The task is to find the biaxial strain in the (0001) plane at which ZrSiC2 (P3m1) has an in-plane stress of -5.8 GPa, to within 0.5 GPa. Calculations with PBEsol, performed in the unnamed plane-wave code, provide the answer. Calculations can be carried out only at the following settings: -1.6, -0.8, +0.8 and +1.6 %.

The first run, at +1.6 %, gives 5.0 GPa. The value obtained so far is too high. Since more stretching needs more tensile stress, the next run uses +0.8 %, which gives 2.6 GPa.

From the last two runs, a linear estimate gives about -2.00 %. The next run is made at -1.6 %, the setting closest to it, with the result -5.7 GPa. This result lies within the tolerance of the target, and the search ends here.